Setting the volume per atom of GaBO3 (R-3c) by means of the biaxial strain in the (0001) plane

To find the biaxial strain in the (0001) plane that gives GaBO3 (R-3c) a volume per atom of 8.44 Å³ within 0.02 Å³, I ran a series of r2SCAN calculations with VASP. I could run the calculations only at the following settings: -2.4, -1.2, 0, +1.2 and +2.4 %.

I began at 0 %, which gave 8.61 Å³. It is known that stretching a crystal usually gives it more volume. Because the current value was too high, this pointed to −1.2 % as the next setting, and the run there gave 8.49 Å³. Since the value moved toward the target but fell short, I went further, to −2.4 %, and obtained 8.37 Å³. The search ended without a match. The target of 8.44 Å³ falls between the results for the neighbouring settings −2.4 % and −1.2 %, but both lie outside the tolerance. I report −1.2 % as the closest, at 8.49 Å³, and linear interpolation places the target near −1.7 %.